I wanted to find the biaxial strain in the (001) plane at which the density of CsY2AsC (P4mm) reaches 3.717 g/cm³, within 0.005 g/cm³, using PBE calculations in VASP. I can only run calculations at the following settings: -1, -0.5, 0, +0.5 and +1 %.

I started at 0 % and obtained 3.745 g/cm³.

So far the result is too high. It is known that stretching a crystal usually lowers its density. On that basis I continued with +1 %, which gave 3.694 g/cm³.

From a straight line through the last two runs I expected the target near +0.55 %. The run at +0.5 %, the nearest setting, gave 3.719 g/cm³.

The result lies within the tolerance of the target, so no further runs are needed.